The goal is the pressure at which Ba3ZrTi2O9 (Pmm2) has a lattice parameter b of 12.099 Å, to within 0.010 Å. Runs use SevenNet-l3i5 in SevenNet 0.13.0. The calculations can be run at 0, 2.5, 5 and 10 GPa and at no other settings.

At 2.5 GPa, the calculation gives 12.148 Å. The current result is too high, and pressure usually shortens the lattice parameters. The search therefore moves to 5 GPa and obtains 12.098 Å. This is within the tolerance, so the search ends. The runs suggest, by interpolation, that exactly 12.099 Å lies at about 4.95 GPa.